# The biaxial strain in the (001) plane required for a chosen mean nearest-neighbour distance in Sc2GaInO6 (Cm)

For Sc2GaInO6 (Cm), which biaxial strain in the (001) plane brings the mean nearest-neighbour distance to 2.0073 Å, within 0.0004 Å? Each trial is a SevenNet-0+D3(BJ) calculation in SevenNet. The available settings are -1.2, 0, +1.2 and +2.4 %. There are no runs at any other setting.

At 0 %, the result is 2.0043 Å. We know that stretching a crystal usually moves its atoms apart. With the current value too low, that points to +2.4 %, and the run there gives 2.0102 Å. A straight line through the last two runs reaches the target at about +1.2 %. The nearest available setting is +1.2 %, which gives 2.0073 Å. That meets the target of 2.0073 Å within the tolerance, which ends the search.